At which biaxial strain in the (100) plane does the minimum direct gap of AlCuTe2 (I-42d) reach 0.796 eV, within 0.010 eV? This is answered here by calculations with LDA in Quantum ESPRESSO. Before these calculations, the structures had been relaxed with another method, HSE06. The runs were limited to -3, -1.5, 0, +1.5 and +3 %, and any answer has to be chosen from among these settings.

The first run, at −1.5 %, gives 1.037 eV. This is too high, and with only one run it is not yet clear which way to go. A second run is therefore made at −3 %, giving 1.078 eV.

The direction was wrong. A run on the opposite side, at 0 %, gives 0.987 eV. The value came closer to the target but did not reach it, so the next run is at +3 %, further along. The result is 0.800 eV. This meets the target within the tolerance, and the search stops after four runs.

Each run mentioned above appears in the table below, listed in the order of execution.

| strain (%) | minimum direct gap (eV) |
|---|---|
| −1.5 | 1.037 |
| −3 | 1.078 |
| 0 | 0.987 |
| 3 | 0.800 |